Calculations with MEAM in LAMMPS show at which biaxial strain in the (10-10) plane the volume per atom of MnFe2 (CdI2 type) comes to 12.157 Å³, within 0.020 Å³. We can compute results at -1.5, -0.75, 0, +0.75 and +1.5 %, and at no other setting.

A first run at −0.75 % gives 11.797 Å³. A value that is too low calls for a change of setting. Since stretching a crystal usually gives it more volume, the change went toward +0.75 %. This gave 12.032 Å³.

A linear estimate from the last two runs points to about +1.55 %. We run the closest setting, +1.5 %, and get 12.153 Å³. The result lies within the tolerance. No further runs are needed.

The table below lists all runs in the order they were made.

\begin{tabular}{lr}
\hline
strain (\%) & volume per atom (Å³) \\
\hline
-0.75 & 11.797 \\
0.75 & 12.032 \\
1.5 & 12.153 \\
\hline
\end{tabular}